The aim here is to find the biaxial strain in the (100) plane at which the volume per atom of RbLaIrO4 (I4mm) reaches 14.47 Å³, to within 0.03 Å³. This was done with calculations using PBE in SIESTA 5.4.2. For this part of the report, the only settings that could be modelled were -1, 0, +1 and +2 %.

A first run was made at -1 %, and the result is 14.42 Å³. It is known that stretching a crystal usually gives it more volume. As the result up to this point was too low, this pointed towards 0 %, which gave 14.55 Å³. No setting gave a result within the tolerance. The target of 14.47 Å³ lies between the results for -1 % and 0 %, which are neighbouring settings, but neither is close enough. The nearer of the two is -1 %, with 14.42 Å³, and a straight line between the two results reaches the target at about -0.6 %.